At which biaxial strain in the (0001) plane does the volume per atom of Rh2O3 (R-3c) reach 10.804 Å³ within 0.009 Å³? Determined by calculations with SevenNet-0+D3(BJ) in SevenNet. The available settings are limited to -0.8, 0, +0.8 and +1.6 %.

Run 1 at 0 %: 10.833 Å³. The value so far is too high. Since stretching a crystal usually gives it more volume, the next setting is -0.8 %, which gives 10.788 Å³. No setting meets the target of 10.804 Å³. The neighbouring settings -0.8 % and 0 % bracket it, but neither is within tolerance. Closest is -0.8 % with 10.788 Å³. A linear interpolation reaches the target at about -0.52 %.